Among 12 crystals of space group P3m1, one with a minimum optical phonon frequency of 14 cm⁻¹ ± 2 cm⁻¹ is to be found. PET-OMAD-S calculations in UPET are made for one candidate at a time. From earlier calculations, the following values of volume per atom are available for the candidates:

| candidate | volume per atom (Å³) |
|---|---|
| TaW2MoN4 | 11.902 |
| InAlSb2 | 31.712 |
| Ga3In2AuBi6 | 33.669 |
| Ga2In2Sb3P | 29.120 |
| Al3P2N | 16.823 |
| Ca2SbCl | 32.798 |
| NbWCO | 12.540 |
| AlIn5Sb4P2 | 30.348 |
| Al2In6AsP7 | 24.429 |
| Al2In2Sb3P | 29.352 |
| Pb3TeSeS | 29.070 |
| Ta2W3C2N3 | 10.421 |

The candidates were chosen with the help of a trend seen in earlier results for crystals of space group P3m1: where the volume per atom is larger, the minimum optical phonon frequency is mostly lower. A first calculation for Pb3TeSeS yields 41 cm⁻¹. Too high a value is found, so the search moves to a larger volume per atom. For Ga3In2AuBi6, with 33.669 Å³, 13 cm⁻¹ is obtained. The search ends with Ga3In2AuBi6, where 13 cm⁻¹ is found, after two runs in all.